At which biaxial strain in the (11-20) plane does the minimum direct gap of ZnCdSeS (P3m1) reach 0.721 eV, within 0.009 eV? I answer this with PBEsol calculations in GPAW. Before these calculations, all structures were relaxed with r2SCAN. Runs are available at -1.5, 0, +1.5 and +3 % and at no other settings.

My first run is at +1.5 %. It gives 0.530 eV.

This is too low. A single run does not tell me the direction, so I add a run at +3 % and get 0.349 eV.

Fitting a straight line to the last two runs, I expect the target near -0.1 %. The run at 0 %, the nearest option, gives 0.699 eV.

Since the last step helped but did not suffice, I go further, to -1.5 %, and obtain 0.721 eV.

That is within the tolerance, so the search ends here.

I summarise all of these runs in the following table, in the order made.

<table>
<tr><th>strain (%)</th><th>minimum direct gap (eV)</th></tr>
<tr><td>1.5</td><td>0.530</td></tr>
<tr><td>3</td><td>0.349</td></tr>
<tr><td>0</td><td>0.699</td></tr>
<tr><td>-1.5</td><td>0.721</td></tr>
</table>